We look for a crystal among 8 crystals with the zinc-blende structure whose maximum zone-centre phonon frequency without LO shift is 338.8 cm⁻¹, within 10.0 cm⁻¹. The maximum zone-centre phonon frequency without LO shift is calculated with MACE-MPA-0+D3(BJ), using MACE, for one candidate after the other.

The bulk modulus of each candidate is known from earlier calculations and is listed below.

| candidate | bulk modulus (GPa) |
|---|---|
| InAs | 58.0 |
| CdSe | 43.8 |
| InSb | 44.9 |
| AlSb | 61.8 |
| GaSb | 54.3 |
| BSb | 140.1 |
| SiC | 222.4 |
| AlAs | 91.2 |

Among crystals with the zinc-blende structure, earlier results suggest that the maximum zone-centre phonon frequency without LO shift is mostly higher when the bulk modulus is higher. The search makes use of this trend.

The search starts with CdSe, which gives 158.4 cm⁻¹.

Since the result is below the target, we look for a higher bulk modulus. AlAs, at 91.2 GPa, gives 341.0 cm⁻¹.

This crystal is the one we were looking for, so the search ends after two runs.